Thickness of a film with (110) faces needed for a given density of states near the Fermi level in NiH (rock salt)

Calculations with LDA, run in SIESTA 5.4.2, were used to find the thickness of a film with (110) faces that brings the density of states near the Fermi level of NiH (rock salt) to 1.03 states/eV per atom, allowing a deviation of 0.02 states/eV per atom. All structures were first relaxed with r2SCAN, and the properties were then calculated on those geometries. For this question the available runs cover 3.9, 6.5, 9.1 and 11.7 Å only.

A first calculation at 6.5 Å returns 0.67 states/eV per atom. The result is below what is sought. To learn which way the setting should change, a second calculation is done at 11.7 Å, which gives 0.54 states/eV per atom.

Moving in that direction took the value further from the target, so the next run is made at 3.9 Å, in the opposite direction, and gives 1.02 states/eV per atom. With this the result falls inside the tolerance, so no further runs are needed.